The task is to find which of 9 crystals of the CdI2 type that contain cobalt has a lattice parameter c of 5.972 Å, within 0.010 Å. The lattice parameter c is calculated for one candidate at a time with MACE-MPA-0 in MACE 0.3.16. For all candidates, the mean atomic mass is available in advance. The values are as follows.

```
candidate,mean atomic mass (u)
CoGe2,68.06
VCo2,56.27
CoNi2,58.77
Al2Co,37.63
NbCo2,70.26
Co2Ir,103.36
Co2Ni,58.85
Co2Pd,74.76
Co2Pt,104.32
```

The choice is guided by a trend seen in earlier results for crystals of the CdI2 type that contain cobalt: where the mean atomic mass is higher, the lattice parameter c is mostly larger as well.

1. The search began with Co2Ir. Its lattice parameter c came out as 6.203 Å.
2. Too high. Following the rule of thumb, NbCo2 was chosen next for its lower mean atomic mass of 70.26 u, and it gave 6.427 Å.
3. The rule of thumb did not hold for NbCo2, whose result lies further from the target. The mean atomic mass alone is not decisive, so the search proceeds. As the value is too high, the search moved to a lower mean atomic mass, choosing Al2Co (37.63 u). The calculation gave 5.966 Å.

This identifies the crystal in question, and no further candidates were examined.